The minimum direct gap across crystals that contain sulfur and the search for a chosen value

Calculations with PW91 in FLEUR are used to search 11 crystals that contain sulfur for one whose minimum direct gap comes to 1.83 eV, allowing a deviation of 0.10 eV, with one candidate calculated at a time. Structural relaxation had been performed earlier with LDA, and the resulting crystal structures were used as they were.

Each candidate's mean atomic mass is available beforehand and is given in the following table.

| candidate | structure | mean atomic mass (u) |
|---|---|---|
| Ga2S3 | Imm2 | 47 |
| ZnAlBiS4 | I-4 | 61 |
| Mg3SeS2 | P-3m1 | 36 |
| ZnAlGaS4 | I-4 | 41 |
| Mg3SeS2 | P3m1 | 36 |
| K2S | antifluorite | 37 |
| HgPbS2 | R3m | 118 |
| CdPbS2 | R3m | 96 |
| FeS2 | Pnnm | 40 |
| Pb3TeSeS | P3m1 | 143 |
| Pb5SeS4 | I4/mmm | 124 |

Previous results for crystals that contain sulfur suggest an opposing trend: where the mean atomic mass is higher, the minimum direct gap is mostly smaller, and the search draws on this.

For the first candidate, Mg3SeS2 (P-3m1), the result is 3.10 eV.

Because the value exceeds the target, CdPbS2 is tried next, since its mean atomic mass of 96 u is higher. It returns 1.82 eV.

This is accordingly the crystal that the search set out to find.